For Ti2N (rutile), the question was which strain along [100] under uniaxial stress would bring the maximum zone-centre phonon frequency without LO shift to 570.54 cm⁻¹, within 1.00 cm⁻¹. Runs with MACE-MPA-0 in MACE were made to settle it. Calculations were limited to the settings -3, -1.5, 0, +1.5 and +3 %.

The first run, at 0 %, gave 564.92 cm⁻¹.

As the first value was too low and its trend unknown, a second run was made at +1.5 %, which gave 559.04 cm⁻¹.

From the last two runs, a linear estimate put the target at about −1.4 %. The nearest setting we could use was −1.5 %. It gave 570.68 cm⁻¹.

This fell within the tolerance, so the search was complete after three runs.